Calculations with r2SCAN+SOC in the unnamed code are used to identify which of 11 crystals of three elements reaches a minimum direct gap of 3.148 eV, within 0.200 eV. The candidates are treated one at a time. The atomic positions and cell shapes come from a prior relaxation at the PBE level. The candidates are listed below together with their mean atomic mass, which is known beforehand.

```
candidate  structure  mean atomic mass (u)
AlInP2           R3m                  50.9
Si2SnO6         C222                  30.1
WPbO4         I4_1/a                  75.8
Si2GeO6         C222                  25.0
ZrSiO4          P2/c                  30.6
BaZrS3      P6_3/mmc                  64.9
NbAlO4          C2/m                  30.6
CaGa4O7         C2/c                  35.9
Si4Ge5Sn       I-4m2                  59.4
WSiO5           I4mm                  41.7
HfSi2O6         C222                  36.7
```

The choice of candidates is guided by a trend seen in earlier results for crystals of three elements, in which a higher mean atomic mass is mostly accompanied by a smaller minimum direct gap.

The first calculation, for Si2SnO6, yields 3.785 eV. The last result lies above the target, which points to a crystal with a higher mean atomic mass. CaGa4O7, at 35.9 u, produces 3.070 eV. The result identifies this crystal as the one sought, which concludes the search.